Adjusting the biaxial strain in the (0001) plane to obtain a chosen density for Al3Ga3As2PN3 (P31m)

The aim is to find the biaxial strain in the (0001) plane at which the density of Al3Ga3As2PN3 (P31m) reaches 4.33 g/cm³, within 0.01 g/cm³. Calculations with PET-OMat-S in UPET 0.3.1 are used to answer this. Runs can be performed at -3.6, -2.4, -1.2 and 0 %, and at no settings in between.

Starting from 0 %, the first result is 4.26 g/cm³. At this point the result is too low. It is known that stretching a crystal usually lowers its density. This points the search toward -1.2 %, where the value is 4.33 g/cm³. This is within the tolerance of the target, so the search ends here.